# FeNi (P4/mmm): adjusting thickness of a film with (110) faces to reach a wanted net spin moment per atom

The aim here is a net spin moment per atom of 1.646 μB for FeNi (P4/mmm), accurate to 0.004 μB, and the setting to vary is the thickness of a film with (110) faces. All runs use PBEsol in VASP. It is worth stating the constraint explicitly: the only settings available for runs are 3.5, 7, 10.5 and 14 Å.

At 10.5 Å, the starting point, the result is 1.657 μB. The result lies above the target, and one run alone does not tell us the direction. At 7 Å we get 1.716 μB. The step led away from the target, so we switch to 14 Å on the other side, which gives 1.647 μB. This is within the tolerance, and the search is complete after three runs.